## Finding the biaxial strain in the (0001) plane at which MgCdTeS (P3m1) reaches a set density

This search looks for the biaxial strain in the (0001) plane that gives MgCdTeS (P3m1) a density of 4.325 g/cm³, within 0.007 g/cm³. All runs use PET-OMAD-S in UPET. Calculations can be done for 0, +1, +2 and +3 % and for no other settings.

At +3 %, the first calculation gives 4.189 g/cm³. Current value: too low. Since stretching a crystal usually lowers its density, the search moves toward +1 %. The run at +1 % gives 4.277 g/cm³. A straight line through the last two runs reaches the target at about -0.1 %. The nearest available setting is 0 %. It gives 4.325 g/cm³. This is close enough. The search is complete after three runs.

The table below gives every run described above, in order.

| strain (%) | density (g/cm³) |
|---|---|
| 3 | 4.189 |
| 1 | 4.277 |
| 0 | 4.325 |